This section searches 13 crystals of space group Imm2 that contain arsenic for a maximum zone-centre phonon frequency without LO shift of 161 cm⁻¹, with a tolerance of 20 cm⁻¹. Each candidate is calculated in turn with PET-OMat-S using UPET 0.3.1.

The mean nearest-neighbour distance of the candidates, as obtained in earlier calculations, is summarised in the following table.

| candidate | mean nearest-neighbour distance (Å) |
|---|---|
| B3SbAsP | 2.0814 |
| In3SbAsP | 2.6823 |
| Al2InAsN2 | 2.0827 |
| GaIn2As2P | 2.5133 |
| Al2In3Sb3As2 | 2.6852 |
| KLaAs | 3.1287 |
| TaNbAsP | 2.5665 |
| Ga3SbAsP | 2.4953 |
| In2BAs3 | 2.3029 |
| Al2In2Sb3As | 2.7760 |
| B7As2P3N2 | 1.8704 |
| Al3SbAsP | 2.4889 |
| In5AsP3N | 2.4896 |

Among crystals of space group Imm2 that contain arsenic, a larger mean nearest-neighbour distance mostly goes with a smaller value of maximum zone-centre phonon frequency without LO shift, according to earlier results. The search makes use of this.

For B3SbAsP, the first candidate, the calculation gives 703 cm⁻¹. Because the result is too high, Al2In2Sb3As is calculated next. Its mean nearest-neighbour distance of 2.7760 Å is larger, and it yields 219 cm⁻¹. To bring the value down, the next candidate is KLaAs, with a larger mean nearest-neighbour distance of 3.1287 Å. Its result is 174 cm⁻¹. With this result the search for a crystal matching 161 cm⁻¹ is complete.